# Finding the biaxial strain in the (0001) plane for a target minimum direct gap in BaZrSi3O9 (P-6c2)

This search concerns BaZrSi3O9 (P-6c2) and its minimum direct gap. The target is 6.762 eV, with a tolerance of 0.010 eV. The setting to vary is the biaxial strain in the (0001) plane, and the runs use HSE06 in VASP 6.6.1. The structures used here were not relaxed with the same method. Their relaxation had been done with PBE. The available settings are limited to -4.5, -3, -1.5 and 0 %.

We begin with a run at -3 %. This gives 6.716 eV.
This is too low. With one run, the right direction is unknown. The second run uses -1.5 %. Its result is 6.632 eV.
Drawing a straight line through the last two results gives about -3.8 % for the target. The nearest setting available is -4.5 %. It yields 6.755 eV.
With 6.755 eV at -4.5 %, the target is met. The search took three runs.

Here is the complete list of runs described above. They appear in the order in which they were carried out.

```
strain (%)  minimum direct gap (eV)
-3                            6.716
-1.5                          6.632
-4.5                          6.755
```